Among 12 crystals of space group Pmm2, the search is for one with a maximum zone-centre phonon frequency without LO shift of 234.72 cm⁻¹ within 20.00 cm⁻¹, using PET-OMat-S calculations in UPET, one candidate at a time.

The table below lists the mean atomic mass, already known, for each candidate.

| candidate | mean atomic mass (u) |
|---|---|
| VMoN2 | 43.7 |
| AlCu6Bi | 77.2 |
| Ru5Mo3 | 99.2 |
| Hf2TaGeO8 | 61.5 |
| Al3Ga3As2N4 | 41.3 |
| ZrNb3N4 | 53.2 |
| ZrHf2NbO8 | 55.8 |
| Nb3MoCN3 | 53.6 |
| TaWSiC | 101.2 |
| ZrTi3Si2Ge2 | 54.5 |
| Si5Pb3 | 95.3 |
| CoCu2Pt2Rh | 113.2 |

Guiding the choice is a trend seen in earlier results for crystals of space group Pmm2, where a higher mean atomic mass mostly goes with a lower maximum zone-centre phonon frequency without LO shift. First in line is Si5Pb3, whose maximum zone-centre phonon frequency without LO shift is 451.00 cm⁻¹. With the result too high, CoCu2Pt2Rh is chosen for its higher mean atomic mass of 113.2 u. It yields 222.79 cm⁻¹. With this result, the crystal sought has been found.